Question: at which biaxial strain in the (110) plane does the refractive index at 193 nm of FeSi (P2_13) reach 3.068, within 0.010? Calculations with r2SCAN (shifted to the HSEsol gap) in VASP 6.6.1 answer it. Runs are available only at -4.5, -3, -1.5 and 0 %.

First run: 0 %, giving 3.132. The first run sat at an extreme setting and came out too high. That leaves settings on one side only. -3 % is next. It gives 3.008. A straight line through the last two runs reaches the target at about -1.5 %. The nearest setting available is -1.5 %. It gives 3.072. That is close enough to 3.068. Search done after three runs.